We search 14 crystals of space group R3m for one whose band gap equals 0.4 eV within 0.1 eV. Each candidate in turn gets a calculation with LAK in VASP. PBEsol provides the relaxed crystal structures that these calculations start from.

The known mean atomic mass of all candidates appears in the following table.

| candidate | mean atomic mass (u) |
|---|---|
| GaIn3As3P | 83.74 |
| Ge2PbC | 91.12 |
| Sc2AlInN4 | 35.97 |
| SiC | 20.05 |
| Y2Pd2SiTe | 91.06 |
| Sc2AlIn2N5 | 41.66 |
| La2ScAlN4 | 50.72 |
| Co7W3Mo3 | 96.30 |
| Mg2Zn3O5 | 32.47 |
| MnInF3 | 45.35 |
| MgScGaO4 | 29.00 |
| Ni4AgPdSn2 | 85.81 |
| In5SbAs4 | 99.55 |
| In2AsN | 79.64 |

To choose among the candidates, the search uses what earlier results show for crystals of space group R3m, namely that a higher mean atomic mass mostly comes with a smaller band gap.

For MgScGaO4, the first candidate, the calculated band gap is 4.1 eV. A higher mean atomic mass should bring the value down, so we try In5SbAs4 (99.55 u) and find 0.0 eV. Joining the last two results by a straight line, we expect the target at a mean atomic mass of about 92.67 u. Ge2PbC, at 91.12 u, lies nearest and gives 0.0 eV. This is too low, so the next candidate has a lower mean atomic mass: GaIn3As3P, with 83.74 u. It gives 0.4 eV. With this result, the search has found the crystal it needs.